For CdCl2 (R-3m), the number of layers giving an electron affinity of 4.326 eV within 0.020 eV is located with PBE+D3(BJ) calculations in VASP. Runs are restricted to 1, 2, 3 and 5 layers, and no other settings can be used.

A first run is made at 5 layers, giving 4.380 eV.

With the end of the range already tried and found too high, the remaining settings all lay on one side. Of these, 3 layers was chosen next. It gave 4.314 eV. This result lies within the tolerance of the target value, so no further runs were made.